# Share of Cl replaced by Br as a handle on the mean nearest-neighbour distance of Rb2SnCl6 (Fm-3m)

Task: find the share of Cl replaced by Br at which the mean nearest-neighbour distance of Rb2SnCl6 (Fm-3m) reaches 2.7657 Å, within 0.0090 Å. Each trial is a PBE calculation in the unnamed code. For this exercise, the available settings are limited to 0, 16.7, 50, 83.3 and 100 %.

At 83.3 %, the first run gives 2.8794 Å. With the result above the target and only one run done, the direction is unclear. A run at 100 % gives 2.9266 Å. From a linear estimate based on the last two runs, the target lies near 43 %. The closest setting we can use is 50 %, giving 2.8262 Å. The last two runs, joined by a straight line, point to about 20 %. At 16.7 %, the nearest setting available, the result is 2.7718 Å. The target of 2.7657 Å is now met within the tolerance, and the search is complete.